Finding the biaxial strain in the (001) plane that gives ZnCd3Se3S (Pm) the wanted density

The question was at which biaxial strain in the (001) plane the density of ZnCd3Se3S (Pm) comes to 5.066 g/cm³, within 0.006 g/cm³. I answered it by calculations with PET-OMat-S in UPET 0.3.1. Only the settings 0, +0.8, +1.6 and +2.4 % can be run, and no values in between.

The calculation at 0 %, the first of the series, gave 5.105 g/cm³. With the result too high, I relied on the fact that stretching a crystal usually lowers its density. That points towards +1.6 %, which gave 5.023 g/cm³. A linear estimate based on the last two runs gives about +0.76 %, so I took the nearest available setting, +0.8 %. It gave 5.064 g/cm³. As this is within the tolerance, no further runs were needed. The search took three runs in total.

I have collected all of these runs in the following table, in chronological order.

| strain (%) | density (g/cm³) |
|---|---|
| 0 | 5.105 |
| 1.6 | 5.023 |
| 0.8 | 5.064 |